At what biaxial strain in the (001) plane does AgAuS (Fddd) reach an in-plane stress of -0.348 GPa, within 0.050 GPa? I worked it out with PBEsol calculations in VASP. My runs are limited to -2.4, -1.2, +1.2 and +2.4 %, with nothing in between.

My first run was at +1.2 %, which gives 0.412 GPa. At this point the value is too high. Since more stretching needs more tensile stress, I moved to -2.4 %, which gave -0.351 GPa. That falls inside the tolerance, and the search took two runs in total.